Crystals that contain silicon: crystal with a given effective hole mass

Question: which of the 12 crystals that contain silicon has an effective hole mass of 0.6 mₑ, within 0.1 mₑ? The effective hole mass is calculated with r2SCAN in VASP, one candidate at a time.

The minimum direct gap of each candidate is known from earlier calculations:

```
candidate   structure  minimum direct gap (eV)
Ag2SiO3          Cmcm                      1.3
ScTaSiGeO8      I-4m2                      4.6
HfSi3O8          P2/m                      2.4
Si4Ge5Sn          I-4                      1.5
Si3Ge3N8         P31c                      4.2
MgSiP2          I-42d                      1.6
Zn4SiGe3N8         P1                      2.4
Ag2SiPbO4       P-6m2                      2.0
NbSi2BiO8       I-4m2                      1.2
Si13Sn             R3                      1.6
SnSiO4        P-42_1m                      2.9
Hf2SiGeO8        Imm2                      3.2
```

For crystals that contain silicon, earlier results indicate that minimum direct gap and effective hole mass mostly rise together: a larger minimum direct gap usually means a larger effective hole mass. The next candidate is picked on this basis. Run 1, Ag2SiPbO4: 1.3 mₑ. Above the target, so the choice moves to a smaller minimum direct gap. NbSi2BiO8 (1.2 eV) gives 0.6 mₑ. The target is 0.6 mₑ, and this crystal meets it. Total: two runs.